Runs with PBEsol in VASP are used to find the pressure at which Ti (hcp) has a basal-plane Drude plasma energy of 4.12 eV, to within 0.01 eV. Calculations are available only at the following settings: 0, 3, 6, 9 and 12 GPa.

The first setting tried is 0 GPa, and the value there is 3.93 eV. The search proceeds to 6 GPa and obtains 4.06 eV. This follows from the first run, made at the edge of the range, having returned too low a value, which left only one side to explore. Drawing a straight line through the last two results gives about 8.8 GPa for the target. The run is made at 9 GPa, the nearest available setting, and yields 4.12 eV. That is close enough to 4.12 eV, and no further runs are made. In total three runs were needed.

All of the runs mentioned so far are collected below, in the sequence in which they were made.

<table>
<tr><th>pressure (GPa)</th><th>basal-plane Drude plasma energy (eV)</th></tr>
<tr><td>0</td><td>3.93</td></tr>
<tr><td>6</td><td>4.06</td></tr>
<tr><td>9</td><td>4.12</td></tr>
</table>